The pressure is varied for TiNb3N4 (Pm-3m). The aim is a density of 7.98 g/cm³, with a tolerance of 0.02 g/cm³. VASP computes each run with PBEsol. Only the following settings can be computed: 0, 5, 10, 15 and 20 GPa.

We start at 0 GPa. The result is 7.76 g/cm³. The value so far is too low. We know that pressure raises the density. The next setting is therefore 5 GPa. It gives 7.88 g/cm³.

Draw a straight line through the last two points. It meets the target near 9.2 GPa. At 10 GPa, the closest setting, we get 7.99 g/cm³. The target of 7.98 g/cm³ is met within the tolerance. The search stops here.